This section determines the biaxial strain in the (001) plane at which the volume per atom of ZnSnO3 (P2/c) reaches 11.685 Å³, within 0.020 Å³. The question is answered by calculations with PBE in the unnamed plane-wave code. Results can be obtained at -3, -2, -1 and 0 %, and at no other settings.

The search begins at -3 %, where the result is 11.217 Å³. It is known that stretching a crystal usually gives it more volume. As the value at this stage is too low, the search proceeds to -1 %, which gives 11.552 Å³.

Drawing a straight line through the two most recent runs gives an estimate of about -0.2 %. Of the available settings, 0 % lies nearest, and the run there gives 11.692 Å³. With this result the target of 11.685 Å³ is met within the tolerance, and the search is complete.